We seek the biaxial strain in the (001) plane at which Ba4SrZr5O15 (Cmmm) has a mean nearest-neighbour distance of 2.283 Å, to within 0.001 Å. The answer comes from rigid-ion Morse calculations run in LAMMPS. The accessible settings are limited to 0, +0.75, +1.5 and +2.25 %.

The initial run is made at 0 % and gives 2.264 Å. The value so far is too low. It is known that stretching a crystal usually moves its atoms apart. The next run therefore uses +1.5 %, which gives 2.278 Å. A straight line through the last two runs reaches the target at about +2.04 %. The nearest available setting is +2.25 %, which gives 2.283 Å. This lies within the tolerance of the target, and the search ends.

Table 1 gathers the runs described in this section. Each row corresponds to one run, in the order performed.

```
strain (%),mean nearest-neighbour distance (Å)
0,2.264
1.5,2.278
2.25,2.283
```